### A density to order: picking from crystals of space group Im-3m

Among 9 crystals of space group Im-3m, we look for one whose density is 18.4 g/cm³, give or take 0.1 g/cm³, using PBEsol in VASP 6.6.1 to calculate one candidate after another.

What is known in advance is the mean atomic mass of each candidate, given in the following table.

| candidate | mean atomic mass (u) |
|---|---|
| CoW7 | 168.2 |
| Ti3Fe5 | 52.9 |
| Na3W4O12 | 52.4 |
| Zn4Cd3Ag | 88.3 |
| Ga7Pd3 | 80.7 |
| Mg4AgAu3 | 99.5 |
| In7Pd3 | 112.3 |
| ZnNi12Ge3 | 61.7 |
| Al7Pd3 | 50.8 |

Earlier results for crystals of space group Im-3m show that those with a higher mean atomic mass mostly have a higher density. This guides the choice of the next candidate.

Calculated first, Al7Pd3 yields a density of 5.1 g/cm³. The result lies below the target. We move to a crystal with a higher mean atomic mass, CoW7 (168.2 u), and get 18.4 g/cm³. The value lies within the tolerance, which makes this crystal the answer to the search.